For CuAu (P4/mmm), the question is which isotropic strain gives a shortest interatomic distance of 2.653 Å within 0.003 Å. Each run is a PBE calculation in the unnamed code. The entries for this crystal cover -3, -2.5, -2, -1.5, -1, -0.5, 0, +0.5, +1, +1.5, +2, +2.5 and +3 % and no other settings.

First run: 0 %, giving 2.727 Å. The last result is too high. As stretching the lattice lengthens the bonds, the next candidate is -0.5 %, whose run gives 2.714 Å. The last two results, joined by a straight line, point to about -2.85 %. At -3 %, the nearest setting, the result is 2.646 Å. The results at -3 % and -0.5 % enclose the target, so the search continues at -1.5 %, with 2.686 Å. The target lies between the results at -3 % and -1.5 %, so -2 % is next. It gives 2.673 Å. With the target between the values at -3 % and -2 %, -2.5 % is tried next and gives 2.659 Å. Settings -3 % and -2.5 % are adjacent and their results enclose the target of 2.653 Å. Neither lies within the tolerance, so the search ends without a match. The nearest result is 2.659 Å, from -2.5 %. Interpolating linearly gives about -2.73 %.

Below is a list of all runs, in the order in which they were made.

```
strain (%)  shortest distance (Å)
0                           2.727
-0.5                        2.714
-3                          2.646
-1.5                        2.686
-2                          2.673
-2.5                        2.659
```